Using UPET with PET-OMAD-S+D3(BJ), runs at several values of the pressure are made until the mean nearest-neighbour distance of BeS (zinc blende) is within 0.0030 Å of 2.0395 Å. Runs are available only at the following settings: 0, 3, 6 and 9 GPa.

At 0 GPa, the starting point, the result is 2.0759 Å. The value so far is too high. Since pressure usually brings the atoms closer together, the next setting to try is 6 GPa, and it gives 2.0382 Å. This is close enough to 2.0395 Å, so no further runs are needed. An interpolation between the runs puts the point of exactly 2.0395 Å at about 5.79 GPa.